### The elastic constant C12 of crystals of space group I-4m2 that contain palladium and a search for a target value

I have 10 crystals of space group I-4m2 that contain palladium to choose from and want one with an elastic constant C12 of 145.4 GPa, within 5.0 GPa. The elastic constant C12 is calculated with MACE-MPA-0 in MACE, candidate by candidate.

For each candidate, the formation energy is known from earlier calculations and is given here.

\begin{tabular}{lr}
\hline
candidate & formation energy (eV/atom) \\
\hline
Cu3Pd3Sb2 & -0.22 \\
Pd3Pt3Sb2 & -0.31 \\
Ni3Pd3Sb2 & -0.24 \\
BaCoPdAs2 & -0.62 \\
HfCoPdSi2 & -0.71 \\
FePdB2 & -0.08 \\
SrFePdGe2 & -0.48 \\
Ag3Pd3Sb2 & -0.20 \\
MnNi2Pd & -0.09 \\
FeCoPd2 & 0.00 \\
\hline
\end{tabular}

Earlier results for crystals of space group I-4m2 that contain palladium show that those with a higher formation energy mostly have a higher elastic constant C12. I use this to guide my choice.

1. For BaCoPdAs2, the first crystal I calculate, the result is 25.6 GPa.
2. That is too low, so I turn to a crystal with a higher formation energy: FePdB2, whose formation energy is −0.08 eV/atom. It gives 161.9 GPa.
3. A straight line through the last two results puts the target at a formation energy of about −0.15 eV/atom. Of the crystals left, Ag3Pd3Sb2 comes nearest, with −0.20 eV/atom, and it gives 96.6 GPa.
4. If I draw a straight line through the last two results, the target falls at a formation energy of about −0.11 eV/atom. The closest remaining candidate is MnNi2Pd, at −0.09 eV/atom, and it yields 145.2 GPa.

So this is the crystal the search was after, and I stop here.